The task is to find, among 10 crystals of space group P3m1, a crystal whose transverse speed of sound is 2.472 km/s within 0.060 km/s. We use r2SCAN in VASP and calculate one candidate after the other. Earlier calculations give the volume per atom of each candidate, listed in the table below.

```
candidate   volume per atom (Å³)
MgSnPbS3                  22.977
MgSnPbTe3                 31.279
AlIn2Bi3                  36.395
MgBeHg2Te4                31.881
In2AsP                    27.064
Al2InAs3                  24.634
AlGaInAs3                 24.648
SrAlSiH                   19.131
MgSnPbSe3                 25.841
Hg4SeS3                   27.048
```

To choose the next candidate, we use a trend seen in earlier results for crystals of space group P3m1: those with a larger volume per atom mostly have a lower transverse speed of sound.

The first candidate is AlIn2Bi3, and its transverse speed of sound comes out as 1.686 km/s.

Since we are below the target, we move to a smaller volume per atom and try MgBeHg2Te4, with a volume per atom of 31.881 Å³. This gives 1.570 km/s.

The result for MgBeHg2Te4 moved away from the target, against the rule of thumb. So the volume per atom is not all that counts. We continue the search. Since we are below the target, we move to a smaller volume per atom and try MgSnPbSe3, with a volume per atom of 25.841 Å³. This gives 2.160 km/s.

A straight line through the last two results puts the target at a volume per atom of about 22.647 Å³. Of the remaining candidates, MgSnPbS3 (22.977 Å³) comes nearest, and it gives 2.476 km/s.

This lies within the tolerance of the target, so we have found our crystal.